# Finding the biaxial strain in the (11-20) plane at which Si4SnC5 (P3m1) reaches a given minimum direct gap

At which biaxial strain in the (11-20) plane does the minimum direct gap of Si4SnC5 (P3m1) come to 2.176 eV, to within 0.006 eV? We answer this question with PBE calculations in CP2K 2026.2. The admissible settings for a run are 0, +0.5, +1 and +1.5 %. No other values can be treated.

At 0 %, the initial run gives 2.238 eV. The first run was made at the extreme setting, and the value obtained is too high. Only settings on one side remain, so +0.5 % is taken next. It gives 2.215 eV. A straight line through the last two runs reaches the target at about +1.35 %. The nearest available setting is +1.5 %, which gives 2.157 eV. Drawing a straight line through the two most recent points, we expect the target at roughly +1.17 %. The closest setting we can use is +1 %. It gives 2.188 eV. Between the neighbouring settings +1 % and +1.5 % the result passes through the target value 2.176 eV, but neither setting brings it within the tolerance. The best available choice is +1 %, which gives 2.188 eV. A linear estimate between the two results places the target near +1.19 %.